For ZnS (wurtzite), the gap between filled and empty levels depends on the share of S replaced by Te. Runs with G0W0@r2SCAN in VASP find the share of S replaced by Te that gives 2.86 eV, within 0.10 eV. These calculations start from structures relaxed with another method, HSE06. Only the settings 0, 5.56, 12.5 and 25 % can be computed.

Run 1 is at 0 %. It gives 3.58 eV.
The value from the first run is too high. That run used an extreme setting, so only one direction is left. We take 5.56 % next. The result is 3.14 eV.
The direction was right. The next run is at 12.5 %, further along. Result: 2.86 eV.
The result is close enough to the target. No further run is needed.